We seek, among 13 crystals of three elements, a crystal whose refractive index at 589 nm with excitons is 1.7 to within 0.1. Each candidate is calculated in turn using HSE06+BSE in VASP 6.6.1. The crystal structures were relaxed beforehand with r2SCAN.

The candidates and their known mean atomic masses:

<table>
<tr><th>candidate</th><th>structure</th><th>mean atomic mass (u)</th></tr>
<tr><td>LaInO3</td><td>R-3c</td><td>60</td></tr>
<tr><td>Sr3SeS2</td><td>P-3m1</td><td>68</td></tr>
<tr><td>Zr3HfO8</td><td>C222</td><td>48</td></tr>
<tr><td>Mg2SeS</td><td>P-4m2</td><td>40</td></tr>
<tr><td>TaAgO3</td><td>cubic perovskite</td><td>67</td></tr>
<tr><td>Sr6HfO8</td><td>Fm-3m</td><td>55</td></tr>
<tr><td>CsTaO3</td><td>cubic perovskite</td><td>72</td></tr>
<tr><td>AlGa3O6</td><td>R3</td><td>33</td></tr>
<tr><td>NbInO4</td><td>P2/c</td><td>45</td></tr>
<tr><td>LiAlO2</td><td>P4_12_12</td><td>16</td></tr>
<tr><td>HfSnO4</td><td>P2_1/c</td><td>60</td></tr>
<tr><td>KTaO3</td><td>cubic perovskite</td><td>54</td></tr>
<tr><td>Hf3TiO8</td><td>Immm</td><td>59</td></tr>
</table>

In earlier results for crystals of three elements, crystals with a higher mean atomic mass mostly have a higher refractive index at 589 nm with excitons. This rule, which applies to crystals of three elements, directs the search.

Start with TaAgO3. The result is 2.5. This result is too high. A crystal with a lower mean atomic mass is tried next. That is LiAlO2, with a mean atomic mass of 16 u. It gives 1.7. LiAlO2 meets the target with 1.7. The search took two runs.